I have 9 crystals that contain tantalum to choose from, and I want one with a volume per atom of 16.673 Å³ within 0.100 Å³. I compute the volume per atom for one candidate at a time, with EAM in LAMMPS. The candidates are listed below with their known values of mean atomic mass.

```
candidate          mean atomic mass (u)
TaW (Imma)                          182
TaAlCu (Amm2)                        90
Ta5W3 (Im-3m)                       182
TaW12Mo (P-1)                       177
TaPt3 (Pmmn)                        192
TaMo (P4/nmm)                       138
TaNi3 (I4/mmm)                       89
TiTaCo2 (P4/mmm)                     87
TaAlCo2 (Heusler)                    81
```

For crystals that contain tantalum, the volume per atom is mostly larger where the mean atomic mass is higher, according to earlier results. This guided my choice. Starting with TaAlCu, I get 15.203 Å³ for the volume per atom. The value is too low. So the next pick is TaMo, whose mean atomic mass is higher, at 138 u. It gives 16.652 Å³. With this result, I have found the crystal I was looking for, after two runs.